## Selecting among crystals that contain tin by bulk modulus

Which of 13 crystals that contain tin has a bulk modulus of 60.80 GPa, within 3.00 GPa? We answer this by calculating the bulk modulus of one candidate after another with LDA in CP2K. The volume per atom of each candidate is known from earlier calculations and is listed below.

| candidate | volume per atom (Å³) |
|---|---|
| SnC (rock salt) | 13.0 |
| CdSnAs2 (R-3m) | 21.8 |
| GeSnTeSe (P4/mmm) | 25.7 |
| Si4GeSn3 (Cm) | 24.4 |
| Si4Ge6SnPb (Pmm2) | 22.8 |
| Sn7TeSe6 (C2/m) | 26.3 |
| Sn3N4 (P6_3/m) | 15.9 |
| Si6GeSn (Cm) | 21.2 |
| Si2Ge3Sn (Imm2) | 22.5 |
| SiGe2Sn (Pmm2) | 23.8 |
| LaSnPb2 (P4/mmm) | 27.5 |
| Si5Sn3 (P-43m) | 24.1 |
| TiSnSe2S2 (C2/m) | 21.4 |

For crystals that contain tin, earlier results indicate that the bulk modulus is mostly lower where the volume per atom is larger. This trend guides the search.

1. We start with Si4GeSn3, which gives 65.94 GPa.
2. The value is too high. We therefore turn to GeSnTeSe, whose volume per atom is larger at 25.7 Å³, and obtain 57.88 GPa.

The search is thus complete after two runs, with this crystal as the result.